The question here is at which biaxial strain in the (001) plane the strain normal to the plane of GeC (zinc blende) reaches 0.92 %, within 0.20 %. We answer it with MACE-MPA-0 calculations in MACE. The available settings are limited to -2, -1, +1 and +2 %.

The first calculation is done at −2 %. It comes out at 1.84 %.

Our current value is too high, and a crystal that is stretched in a plane usually gets thinner across it. The search therefore moves to −1 %, which gives 0.92 %.

The result is close enough to the target, so we are done after two runs.